Among 10 crystals of 5 elements, a crystal with a band gap of 2.741 eV, within 0.100 eV, was sought. Candidates were calculated one after another with PBEsol in GPAW. The formation energy of each candidate was already known from earlier calculations and is listed below.

\begin{tabular}{lrr}
\hline
candidate & structure & formation energy (eV/atom) \\
\hline
MgHfZnSnO6 & R3 & -2.406 \\
Mg3ZnSiGeO8 & P3m1 & -2.335 \\
In2Co3Cu3Ag3Pd & P3m1 & 0.186 \\
Hf4Si2GeSnO16 & P-4m2 & -2.839 \\
Al3GaTeSeS2 & P1 & -0.558 \\
ZnInCdCuS4 & I-4 & -0.624 \\
CsLuScAsC & P4\_2mc & -0.380 \\
AlInCdTe2S2 & C2 & -0.559 \\
CuAgHgPbS4 & I-4 & -0.197 \\
AlGa3In2Sb2As4 & C2 & -0.193 \\
\hline
\end{tabular}

Among crystals of 5 elements, earlier results had shown that a higher formation energy was mostly accompanied by a smaller band gap. I used this to choose the next candidate.

The first candidate was In2Co3Cu3Ag3Pd, whose band gap came out as 0.000 eV.

The value fell short of the target, and Mg3ZnSiGeO8, whose formation energy of −2.335 eV/atom was lower, was calculated next. It gave 3.259 eV.

Since the result was too high, the next candidate was chosen with a higher formation energy. This was ZnInCdCuS4 (−0.624 eV/atom), which gave 0.519 eV.

No candidate was found to meet the requirement. From the computed values and the search rule, the formation energy of the wanted crystal was expected to lie between −2.335 eV/atom and −0.624 eV/atom. None of the candidates not yet calculated fell there. The best result remained 3.259 eV, obtained for Mg3ZnSiGeO8, after three runs in total.